The task is to find, among 12 crystals of four elements, one with a formation energy of −0.6598 eV/atom ± 0.1000 eV/atom. Candidates are calculated one after another with r2SCAN in the unnamed code.

Earlier calculations give the volume per atom for every candidate, as the following table shows.

| candidate | structure | volume per atom (Å³) |
|---|---|---|
| CdCu2GeTe4 | I-42m | 28.66 |
| Nb4MoC2N3 | P-6m2 | 10.88 |
| GaCoCuAs | Pmn2_1 | 13.78 |
| Hf5WMo2N8 | Pm | 11.15 |
| Ta2NbCN2 | Pm | 11.67 |
| Co2NiRuSi8 | P2/m | 13.17 |
| NbMoSiC | P3m1 | 13.20 |
| MgCo6Si5Ge | P-6m2 | 11.81 |
| Zr2TiPb3O9 | Amm2 | 13.95 |
| Sc2GaIn2N5 | R-3m | 11.46 |
| CsLiTa2O6 | Fm-3m | 13.07 |
| Ta3Nb3Co4Cu2 | I4/mmm | 14.17 |

A guide for the search comes from earlier results for crystals of four elements. Within this group, a larger volume per atom mostly goes with a higher formation energy.

The first run is for CsLiTa2O6 and gives −2.6611 eV/atom. The value is too low, so the search turns to a larger volume per atom: Ta3Nb3Co4Cu2, at 14.17 Å³, gives 0.0643 eV/atom. The straight line through the two latest results reaches the target at a volume per atom near 13.88 Å³, so Zr2TiPb3O9, at 13.95 Å³ the nearest remaining choice, is calculated next. It gives −2.6492 eV/atom. The search is concluded at this step. Given the rule that guided it and the values obtained, the volume per atom sought lies between 13.95 Å³ and 14.17 Å³. Among the candidates that have not been tried, there is none in this range. For comparison, the closest result was that of Ta3Nb3Co4Cu2, at 0.0643 eV/atom, after three runs in total.